### Which pressure gives NaCNO (R3m) the density I want

I wanted the pressure at which NaCNO (R3m) has a density of 2.112 g/cm³, to within 0.020 g/cm³. To find it, I ran r2SCAN in VASP. Runs are possible at 0, 2.5, 5 and 7.5 GPa and at no other settings.

I started at 5 GPa, which gives 2.226 g/cm³. The result so far is too high. Since pressure raises the density, I moved to 0 GPa, which gives 1.956 g/cm³. A straight line through the last two runs reaches the target at about 2.9 GPa. The nearest setting available is 2.5 GPa, which gives 2.108 g/cm³. This meets the target of 2.112 g/cm³ within the tolerance, and I stopped after three runs.

For reference, I have collected all of these runs below in the order I ran them.

| pressure (GPa) | density (g/cm³) |
|---|---|
| 5 | 2.226 |
| 0 | 1.956 |
| 2.5 | 2.108 |